Searching over pressure for a target minimum direct gap in Na3PS4 (P-42_1c)

Here we search for one setting. What pressure brings the minimum direct gap of Na3PS4 (P-42_1c) to 1.902 eV? We accept any result within 0.010 eV. The runs use SIESTA with PBEsol. Our choice is limited to 0, 1.5, 3 and 6 GPa. Any other setting is outside what we can compute.

Our starting point is 1.5 GPa. There the value is 1.975 eV.

The value is above the target. With a single point we cannot yet see the direction. We try 6 GPa. The result is 1.784 eV.

From a straight line through the last two results, we expect the target near 3.2 GPa. The nearest setting on offer is 3 GPa. There we get 1.903 eV.

That is within the tolerance, so the search ends.